## Finding the biaxial strain in the (001) plane at which Ag3Sn (Pmmn) reaches a set volume per atom

Question: which biaxial strain in the (001) plane gives Ag3Sn (Pmmn) a volume per atom of 17.891 Å³, within 0.020 Å³? It is answered by runs with PET-OMAD-S in UPET 0.3.1. Only the following settings are available: -1.6, -0.8, 0, +0.8 and +1.6 %.

The first run, at 0 %, gives 18.099 Å³.

So far the result is too high, and stretching a crystal usually gives it more volume. This points to -1.6 % as the next setting. It gives 17.886 Å³.

The search therefore ends here, after two runs, with a result close enough to 17.891 Å³.